This section seeks the biaxial strain in the (110) plane for which GaAlN2 (P-4m2) attains a band gap of 2.515 eV, allowing a deviation of 0.020 eV. The band gap is calculated with LDA using Elk. Prior to these calculations, the crystal structures were relaxed with PBEsol. Runs were possible at -1.5, 0, +1.5 and +3 % only, and the discussion below is confined to these settings.

The search begins at 0 %, where the result is 2.863 eV. As the value exceeds the target and the direction of change is not yet known, a second run is carried out at −1.5 %. It gives 2.913 eV. The previous step took the value further from the target. Reversing direction, a run at +1.5 % yields 2.677 eV. Drawing a straight line through the two most recent results, the target would be met at approximately +3.6 %. The calculation is therefore made at +3 %, the nearest available setting, and gives 2.505 eV. With this result, the target of 2.515 eV is met within the tolerance, and the search concludes after four runs.